Selection of a crystal with a chosen effective hole mass from crystals of two elements

Which of 10 crystals of two elements has an effective hole mass of 0.488 mₑ, within 0.020 mₑ? The effective hole mass is calculated with PBE+D3(BJ) in ABINIT, one candidate at a time.

Earlier calculations provide the following minimum direct gap for the candidates.

```json
[
  {"candidate": "SrSe", "structure": "rock salt", "minimum direct gap (eV)": 2.8},
  {"candidate": "BeSe", "structure": "wurtzite", "minimum direct gap (eV)": 4.1},
  {"candidate": "BeO", "structure": "wurtzite", "minimum direct gap (eV)": 7.7},
  {"candidate": "MgO", "structure": "rock salt", "minimum direct gap (eV)": 4.8},
  {"candidate": "CaS", "structure": "rock salt", "minimum direct gap (eV)": 3.1},
  {"candidate": "MgI2", "structure": "CdI2 type", "minimum direct gap (eV)": 3.8},
  {"candidate": "GeC", "structure": "P6_3/mmc", "minimum direct gap (eV)": 1.3},
  {"candidate": "BeS", "structure": "wurtzite", "minimum direct gap (eV)": 5.2},
  {"candidate": "BP", "structure": "wurtzite", "minimum direct gap (eV)": 2.7},
  {"candidate": "TeSe5", "structure": "C2", "minimum direct gap (eV)": 0.4}
]
```

Among crystals of two elements, a larger minimum direct gap has mostly gone with a larger effective hole mass in earlier results. The choice of candidates follows this.

1. The calculation for BeO, the first candidate, yields 1.041 mₑ.
2. The result exceeds the target. The next candidate should have a smaller minimum direct gap, and CaS, at 3.1 eV, is chosen. It yields 0.489 mₑ.

The target was 0.488 mₑ. This crystal meets it within the tolerance, so the search stops here.